### Tuning the volume per atom of ZnHg7Te5Se3 (R3m): a search over biaxial strain in the (0001) plane

The aim is to find the biaxial strain in the (0001) plane at which the volume per atom of ZnHg7Te5Se3 (R3m) reaches 33.310 Å³, to within 0.040 Å³. This is determined from calculations with PBEsol in SIESTA. Results can only be obtained for 0, +0.75, +1.5 and +2.25 %.

The initial calculation, at 0 %, returns 32.531 Å³. At this stage the result is too low. It is known that stretching a crystal usually gives it more volume, so the search moved to +0.75 %, which gave 32.790 Å³.

A linear estimate from the last two runs puts the target at roughly +2.26 %. The closest setting available is +2.25 %, and it gives 33.316 Å³. That is close enough to the target of 33.310 Å³, and the search stops after three runs.